**Finding the biaxial strain in the (010) plane that gives GaInO3 (Cm) a chosen mean nearest-neighbour distance**

For GaInO3 (Cm), we searched for the biaxial strain in the (010) plane at which the mean nearest-neighbour distance equals 1.925 Å to within 0.001 Å, using PET-MAD-S 1.6 as implemented in UPET. Runs could be performed only at -2.4, -1.6, -0.8 and 0 %.

A first run at -2.4 % gives 1.920 Å. At this point the value is too low. It is known that stretching a crystal usually moves its atoms apart. Following this, we chose -0.8 %, which gives 1.931 Å.

Fitting a straight line to the last two points gives an estimate of about -1.67 %. The next run is at the nearest available setting, -1.6 %, and gives 1.925 Å. This is within the tolerance, so the search is complete.